**Band gap of Ba3Ti2SnO9 (P4/mmm) as a function of biaxial strain in the (100) plane**

At which biaxial strain in the (100) plane does the band gap of Ba3Ti2SnO9 (P4/mmm) come to 1.76 eV, within 0.02 eV? Calculations with PBE+U in SIESTA 5.4.2 are used to answer this. Geometries come from a prior relaxation with PBE. The available settings are limited to 0, +0.8, +1.6 and +2.4 %.

At 0 %, the first calculation gives 1.91 eV. The first run used the setting at one end of the range. Its value was too high. Only settings on one side are left, so +0.8 % is next. It gives 1.77 eV. The result lies close enough to the target of 1.76 eV, so no further run is needed.